The search covers 9 crystals of space group Aem2, looking for an effective hole mass of 0.724 mₑ within 0.030 mₑ. I calculated the effective hole mass for one candidate at a time, with PBEsol in VASP. Here is the band gap of each candidate, taken from earlier calculations:

```
candidate     band gap (eV)
ZnCdSiTe4               1.4
ZnCd2HgSe2S2            0.4
ZnCu2GeS4               0.4
Al2Ga2SbAs2P            0.6
CaZnSnSe4               1.1
Ga2HgS4                 1.0
MgZnSnSe4               1.2
Li2HgSiSe4              1.7
AlGa3SbAsP2             0.4
```

For crystals of space group Aem2, earlier results suggest a trend: the band gap and the effective hole mass tend to rise together, so those with a larger band gap mostly have a larger effective hole mass. This guides which one to pick.

The first candidate is ZnCd2HgSe2S2, and its effective hole mass comes out at 0.127 mₑ. Too low, so the next choice is a crystal whose band gap is larger. That is Ga2HgS4, at 1.0 eV, and it comes out at 0.865 mₑ. This is more than the target, which points toward a smaller band gap. Al2Ga2SbAs2P, with 0.6 eV, gives 0.163 mₑ. So the search ends here with no hit. It is worth seeing how that conclusion is reached. The results and the guiding rule together say the wanted crystal should have a band gap between 0.6 eV and 1.0 eV, and when I checked the candidates we had not run yet, none of them fell between those values. The closest result was Ga2HgS4's, at 0.865 mₑ.